Share of P replaced by As as a handle on the lattice parameter a of Ga2In4Sb3P3 (C2)

Let's find, for Ga2In4Sb3P3 (C2), the share of P replaced by As at which the lattice parameter a is 18.0178 Å, allowing 0.0200 Å either way. The calculations are done with LDA in CP2K. Before guessing, remember that the setting can only be 0, 33.3, 66.7 and 100 %, because those are the runs we are able to do.

First we try 100 %, which gives 18.2717 Å. Look at where we started: an end of the range, and the value was already too high. Only one direction is left, so we go to 66.7 %, which gives 18.1393 Å. If the change were linear, the target would be at about 36 %. Nearest to that is 33.3 %, and the run there gives 18.0112 Å. So 33.3 % is our answer, with 18.0112 Å, found in three runs.